Using MACE with MACE-MPA-0, the workflow calculates the mean nearest-neighbour distance of 11 crystals that contain zirconium one by one until it finds a value of 2.1485 Å, within 0.0200 Å.

Each candidate's mean atomic mass is already known and serves as a guide. The values are listed below.

| candidate | structure | mean atomic mass (u) |
|---|---|---|
| ZrTiSn2O6 | R3m | 47.25 |
| ZrHfTa2O8 | I-4 | 63.30 |
| Zr3HfS8 | Pmmm | 59.05 |
| SrCaZr2O6 | Fm-3m | 40.61 |
| ZrTiO4 | P2_1/m | 33.85 |
| ZrTi2Si2 | I4/mmm | 48.63 |
| Li4Zr2SiGeO10 | P-4m2 | 26.16 |
| BaZrHfSnO6 | I-4 | 62.17 |
| Zr2NbCN2 | Pm | 52.56 |
| Zr3Ti2O10 | C2/m | 35.29 |
| Zr2RuC | P6_3/mmc | 73.88 |

In earlier results for crystals that contain zirconium, crystals whose mean atomic mass is higher mostly have a mean nearest-neighbour distance that is larger, which serves as a guide for the selection.

Beginning with Zr3HfS8, the workflow obtains a mean nearest-neighbour distance of 2.6983 Å. This is too high, so the next candidate should have a lower mean atomic mass. The choice is Li4Zr2SiGeO10, whose mean atomic mass is 26.16 u, and it gives 1.8531 Å. From the last two points, a linear estimate suggests a mean atomic mass of roughly 37.66 u. The candidate nearest to this is Zr3Ti2O10, with 35.29 u, and its result is 2.0454 Å. A straight line through the last two results puts the target at a mean atomic mass of about 40.18 u. Of the remaining candidates, SrCaZr2O6 comes closest with 40.61 u, and it gives 2.2624 Å. With the results in hand, the search comes to an end without a crystal that fits. Both the guiding rule and the values so far indicate a mean atomic mass between 35.29 u and 40.61 u for the wanted crystal, but the untried candidates all fall outside that range. The best approach to 2.1485 Å was Zr3Ti2O10's, at 2.0454 Å.